The question: which of 11 crystals that contain indium has a maximum zone-centre phonon frequency without LO shift of 883 cm⁻¹, within 20 cm⁻¹? The maximum zone-centre phonon frequency without LO shift is calculated with PBEsol in VASP 6.6.1, one candidate at a time. Earlier calculations give the volume per atom of each candidate. The table lists these values.

| candidate | structure | volume per atom (Å³) |
|---|---|---|
| InCuPd2 | I4/mmm | 14.951 |
| ScIn2Cu3O6 | C2/m | 13.377 |
| In2SbAs | R3m | 31.394 |
| InBN2 | P-4m2 | 9.911 |
| TiInF4 | P-43m | 21.916 |
| In3Au | Pmm2 | 22.473 |
| Al3In2P5 | Imm2 | 22.250 |
| Lu3InN | Pm-3m | 19.683 |
| AlInSe3 | R3c | 22.672 |
| KInS2 | R-3m | 23.524 |
| AlIn2AsN2 | I-4m2 | 16.775 |

Earlier results on crystals that contain indium help here. Where the volume per atom is larger, the maximum zone-centre phonon frequency without LO shift is mostly lower. The next candidate is chosen on this basis.

The first candidate is In3Au. Its maximum zone-centre phonon frequency without LO shift comes out as 131 cm⁻¹. Too low. The next choice is InBN2, whose volume per atom is smaller, at 9.911 Å³. Its result is 881 cm⁻¹. This is the crystal we wanted. No further candidates are needed.